Target lattice parameter c of MoP (WC type) and the corresponding pressure

For MoP (WC type), the pressure that brings the lattice parameter c to 3.1688 Å within 0.0010 Å was sought through calculations with PBEsol in VASP. Calculations can be performed only at the following settings: 0, 2, 4, 6 and 8 GPa.

At 8 GPa, the first calculation yielded 3.1544 Å. The result up to this point was too low. This, together with the fact that pressure usually shortens the lattice parameters, led to 6 GPa being calculated next, and 3.1592 Å was obtained. A linear estimate from the last two runs places the target near 2.0 GPa. The run was made at 2 GPa, the closest setting available, and gave 3.1689 Å. With this, the target was reached to within the tolerance after three runs in total.